# Screening crystals of space group P3m1 that contain nitrogen for a given band gap

This section looks for a band gap of 3.1 eV, within 0.1 eV, among 11 crystals of space group P3m1 that contain nitrogen. We compute the band gap of each candidate separately, with PBEsol in ABINIT 10.8.3. These calculations start from structures relaxed beforehand with PBE. For all candidates, the mean atomic mass is known in advance. It is given below.

| candidate | mean atomic mass (u) |
|---|---|
| ScGaIn2N4 | 50 |
| AlB3N4 | 14 |
| Y2Al5BN8 | 27 |
| YAl3N4 | 28 |
| YScInN3 | 48 |
| AlGaInN3 | 42 |
| Ga2In3SbN6 | 57 |
| Al2AsN | 36 |
| Al2InN3 | 35 |
| NbWCN | 76 |
| GaAl3N4 | 26 |

For crystals of space group P3m1 that contain nitrogen, a higher mean atomic mass mostly goes with a smaller band gap. The search uses this trend to pick candidates.

The first candidate is NbWCN. Its band gap comes out at 0.0 eV. Since the result is too low, YAl3N4 comes next. Its mean atomic mass of 28 u is lower. The calculation gives 2.2 eV. Too low. The next candidate should have a lower mean atomic mass. AlB3N4, at 14 u, gives 3.4 eV. Too high. The next candidate should have a higher mean atomic mass. GaAl3N4, at 26 u, gives 3.1 eV. The crystal matches the target within the tolerance. The search ends.